Looking through crystals that contain barium for a given band gap

Our task is to find, among 12 crystals that contain barium, a crystal with a band gap of 3.156 eV, within 0.100 eV. Each candidate gets its own WC calculation in FLEUR. We don't relax the structures in these runs. That step uses r2SCAN, a different method, and happens first.

Here is the mean atomic mass for all the candidates, known before we begin:

| candidate | mean atomic mass (u) |
|---|---|
| BaMg2Pb (P4/mmm) | 98 |
| BaRh2B2 (I4/mmm) | 73 |
| BaHf2PbO6 (P4/mmm) | 80 |
| Ba3Zr2O7 (I4/mmm) | 59 |
| Ba2ZrTiO6 (P4/mmm) | 51 |
| Ba2InBiO6 (P4/mmm) | 69 |
| BaSrPb6 (Fm-3m) | 184 |
| Ba3In2O6 (I4/mmm) | 67 |
| BaCaZr2O6 (P4/mmm) | 46 |
| Ba2ZrO4 (I4/mmm) | 61 |
| Ba2ZrPbO6 (Fm-3m) | 67 |
| Ba2HfPbO6 (P4/mmm) | 76 |

For crystals that contain barium, earlier results tell us something useful: when the mean atomic mass is higher, the band gap is mostly smaller. So we let the mean atomic mass steer the search.

1. First up is Ba2ZrPbO6. It comes out at 2.253 eV.
2. That lands too low. We choose BaCaZr2O6, which has a lower mean atomic mass of 46 u, and get 3.208 eV.

Here we find it: this is the crystal we are after.